The question for this part of the work was at what biaxial strain in the (0001) plane the minimum direct gap of SiO2 (P6_222) comes to 5.849 eV, within 0.004 eV. We answered it with PBE calculations in VASP. The geometries entering these calculations come from an earlier relaxation with PBEsol. The calculations could only be carried out at -2.4, -1.2, 0, +1.2 and +2.4 %, so the answer has to be read from these settings.

The first run, at 0 %, gave 5.822 eV. As the value fell short of the target and one point could not show the way, we added a run at -2.4 %, which returned 5.715 eV. The value moved away from the target, so we went back past the earlier setting to +1.2 % and obtained 5.849 eV. This lies within the tolerance, so the search ended here after three runs.